Which of 11 crystals of four elements has an effective electron mass of 0.09 mₑ, within 0.02 mₑ? To find out, the effective electron mass is calculated with PBEsol in GPAW for one candidate at a time.

Values of the band gap, known from earlier calculations, are available for all candidates and are gathered below.

| candidate | band gap (eV) |
|---|---|
| SrSc2TiO6 (Imm2) | 2.764 |
| MgZn4CdO6 (C2) | 0.697 |
| Al4As3PO16 (I-4) | 4.486 |
| MgAg2SnS4 (I-4) | 0.667 |
| Ga4SiGeS2 (I-4) | 0.969 |
| Sn2Pb4Sb2O13 (Imm2) | 1.236 |
| KY2AgO4 (C2/m) | 2.022 |
| Zn2HgSe2S (I-4m2) | 0.412 |
| Ba3HfSn2O9 (P4/mmm) | 1.591 |
| Rb2CuSbCl6 (P-3m1) | 1.811 |
| BaCdPF (P4/nmm) | 1.049 |

Among crystals of four elements, a larger band gap has mostly gone together with a larger effective electron mass in earlier results, and the search makes use of this.

The first candidate is Rb2CuSbCl6, whose effective electron mass comes out at 0.61 mₑ.

The result lies above the target. The next candidate therefore has a smaller band gap, namely Sn2Pb4Sb2O13 at 1.236 eV, and gives 0.28 mₑ.

According to a straight line through the two most recent results, the target corresponds to a band gap of about 0.905 eV. Of the crystals not yet calculated, Ga4SiGeS2, with 0.969 eV, lies nearest, and it gives 0.08 mₑ.

The crystal sought is therefore this one, found within the tolerance of the target after three runs.